# A search over the biaxial strain in the (11-20) plane for a target density in LiTaO3 (R3c)

The question here is at which biaxial strain in the (11-20) plane the density of LiTaO3 (R3c) reaches 7.592 g/cm³, within 0.030 g/cm³. Calculations with PBEsol in VASP answer it. One thing to be aware of is that the setting cannot be varied freely. Runs are possible at -2.4, -1.2, 0, +1.2 and +2.4 % and at no other values.

At 0 %, the starting point, the result is 7.442 g/cm³. The current result is too low, and stretching a crystal usually lowers its density. Putting those two together, the next setting to try was −2.4 %. It gave 7.705 g/cm³. From the last two runs, a linear estimate gives about −1.4 %. Taking the nearest available setting, −1.2 %, the result is 7.571 g/cm³. This result is within the tolerance, which ends the search.